For AlP (zinc blende), the pressure was sought at which the transverse speed of sound equals 4.37 km/s to within 0.01 km/s, using Quantum ESPRESSO 7.5 with PBEsol. The runs are restricted to the settings 0, 2, 4, 6 and 8 GPa.

The first setting tested was 0 GPa, giving 4.42 km/s. The first run was made at the extreme end of the available settings, and its result was too high. Only settings on one side therefore remain, and 2 GPa was taken next. It gave 4.36 km/s. The target of 4.37 km/s is thereby met within the tolerance, and the search was stopped. Interpolation between the runs indicates that exactly 4.37 km/s would be reached at about 1.67 GPa.